# Finding the biaxial strain in the (100) plane that gives PtSnS4 (P2/m) a desired strain normal to the plane

The question addressed here is at which biaxial strain in the (100) plane the strain normal to the plane of PtSnS4 (P2/m) reaches −0.8 %, within 0.2 %, and it is answered by PBE+D3(BJ) calculations in VASP 6.6.1. Calculations are available only at -1, -0.5, +0.5 and +1 %, so the answer can be given only in terms of these settings.

The search begins at +1 %, where the calculation yields −1.5 %.

The present value is too low. Given that a crystal that is stretched in a plane usually gets thinner across it, the appropriate step is towards +0.5 %, and the run at that setting returned −0.8 %. No further calculation is required, as this result already lies within the tolerance.